Question: which of 14 crystals of space group P2 has a maximum zone-centre phonon frequency without LO shift of 725.8 cm⁻¹, within 6.0 cm⁻¹? The maximum zone-centre phonon frequency without LO shift is calculated with CHGNet 0.3.0 in the chgnet package, one candidate at a time.

Mean nearest-neighbour distance for each candidate, from earlier calculations:

```
candidate   mean nearest-neighbour distance (Å)
NbIn2SbO8                                 2.003
HfNbV2O8                                  1.965
GaCuW2O8                                  1.919
MgHgW2O8                                  1.937
MgZnTe2O8                                 1.944
MgCdW2O8                                  1.934
MgZnMo2O8                                 1.893
MgCuW2O8                                  1.917
ZrHfNbMoO8                                2.039
WSn3O8                                    2.022
MgZnW2O8                                  1.919
Hf2TiMoO8                                 2.001
Hf2TiNbO8                                 2.008
NbVIn2O8                                  1.929
```

For crystals of space group P2, earlier results indicate that the maximum zone-centre phonon frequency without LO shift is mostly lower where the mean nearest-neighbour distance is larger. The search uses this to decide which candidate to try.

MgHgW2O8 is calculated first. It gives 782.7 cm⁻¹. Too high, so the search moves to a larger mean nearest-neighbour distance. HfNbV2O8 has 1.965 Å and gives 724.1 cm⁻¹. That matches 725.8 cm⁻¹. Search done after two runs.